# A screen of crystals of space group P-4m2 for a target minimum direct gap

The question here is which of 11 crystals of space group P-4m2 has a minimum direct gap of 1.139 eV to within 0.080 eV. We calculate the minimum direct gap candidate by candidate with r2SCAN+rVV10, using VASP 6.6.1. Structural relaxation was carried out separately, with PBEsol, ahead of these calculations.

Below, the candidates are listed together with their known mean atomic mass.

| candidate | mean atomic mass (u) |
|---|---|
| ScNbO4 | 33.64 |
| ZrTiSe4 | 75.83 |
| HfTiO4 | 48.39 |
| NbAlO4 | 30.65 |
| Zn2TeSe | 84.33 |
| LaNbO4 | 49.30 |
| Zr2HfSnO8 | 50.64 |
| AlBP2 | 24.93 |
| HfGeO4 | 52.52 |
| Cd2TeSe | 107.85 |
| GaInP2 | 61.62 |

We are guided by earlier results for crystals of space group P-4m2, in which a higher mean atomic mass mostly came with a smaller minimum direct gap.

The first candidate is LaNbO4, with a minimum direct gap of 2.401 eV. This is too high, so we turn to a crystal with a higher mean atomic mass: ZrTiSe4, whose mean atomic mass is 75.83 u. It gives 0.349 eV. A straight line through the last two results puts the target at a mean atomic mass of about 65.62 u. Of the candidates left, GaInP2 comes nearest, with 61.62 u, and it gives 1.411 eV. Our results, together with the rule that guided the search, narrow the mean atomic mass of the wanted crystal to a window from 61.62 u to 75.83 u. No untried candidate lies in that window, so the search ends here after three runs. The closest result was 1.411 eV for GaInP2.